We want to find, among 14 crystals that contain gallium, one whose minimum direct gap is 1.60 eV to within 0.20 eV. Each candidate is calculated in turn with HSE06@PBE in GPAW. The crystal structures used here had been relaxed beforehand with PBE.

Below, each candidate is shown with its mean atomic mass, known beforehand.

| candidate | structure | mean atomic mass (u) |
|---|---|---|
| GaTlSe2 | I222 | 108.01 |
| Al3GaAs2P2 | Fmm2 | 45.31 |
| AlGa4InN6 | P3m1 | 42.06 |
| AlGaInP3 | Cm | 50.74 |
| Al2GaBN4 | Pm | 23.82 |
| SrYGaO4 | I4mm | 44.32 |
| AlGaO3 | R3c | 28.94 |
| AlGa3P4 | Pmm2 | 45.01 |
| LiGaO2 | Cmmm | 27.17 |
| GaAlSb2 | P3m1 | 85.06 |
| AlGa2N3 | R3 | 34.74 |
| Ga2InP3 | Imm2 | 57.86 |
| Al2Ga2As3P | Cm | 56.14 |
| Y2AlGa2InN6 | P1 | 45.26 |

Earlier results for crystals that contain gallium show that those with a higher mean atomic mass mostly have a smaller minimum direct gap, and this guides which candidate to try next.

The first candidate is AlGaInP3, and its minimum direct gap comes out as 2.26 eV. Because the result is too high, we choose Ga2InP3 next, whose mean atomic mass of 57.86 u is higher. Its value is 1.80 eV. With this result the search is complete, as this crystal is the one we set out to find.